Suppose we want the Poisson's ratio of Li3Sb (Fm-3m) to be 0.1787, within 0.0006. At which share of Sb replaced by Bi does this happen? We find out through calculations with PBEsol, run in VASP 6.6.1. Only 0, 33.3, 66.7 and 100 % are available as settings for the runs, and any answer must be chosen from among them.

At 66.7 %, the starting point of the search, the result is 0.1871. So far the result is too high. With only one point we do not know which way the setting should move, so a second run at 100 % follows, giving 0.1908. The direction of the last step was wrong, so we switch to the other side with a run at 33.3 %. This yields 0.1834. Since the direction was right but the distance too small, the next run is at 0 %, which yields 0.1783. The result lies within the tolerance, which means the search is finished. Reaching 0.1787 took four runs. Between the runs, the value would pass through exactly 0.1787 at about 2.6 %, according to interpolation.